At what pressure does the band gap of TiWO5 (I4mm) come to 0.725 eV, within 0.020 eV? To find out, we ran PBE calculations in VASP at several settings. Only the settings 0, 5, 10 and 20 GPa are available for runs, so the search is limited to these.

The first run, at 5 GPa, gives 0.807 eV. Since the value is too high and one point alone gives no direction, we try 10 GPa next, which yields 0.901 eV. Fitting a straight line through the two most recent results gives about 0.6 GPa, and the nearest setting, 0 GPa, yields 0.724 eV. This meets the tolerance, and the search is finished.